# Finding the biaxial strain in the (001) plane that gives ZnS (rock salt) a set Fermi velocity

Which biaxial strain in the (001) plane gives ZnS (rock salt) a Fermi velocity of 3.591 ×10⁵ m/s, within 0.004 ×10⁵ m/s? Runs with PBEsol in Elk 10.4.9 settle it. Before the property calculations, each structure was relaxed with r2SCAN. Runs can be done only at -2.4, -1.6, -0.8 and 0 %.

At 0 %, the first result is 3.583 ×10⁵ m/s. An extreme setting was tried first. Its result falls short of the target, which leaves settings on one side only. Next: -0.8 %, with 3.605 ×10⁵ m/s. The search ends without a match. -0.8 % and 0 % are adjacent settings whose results bracket 3.591 ×10⁵ m/s, but neither is within the tolerance. Closest: 0 %, giving 3.583 ×10⁵ m/s. A straight line between the two reaches the target near -0.29 %.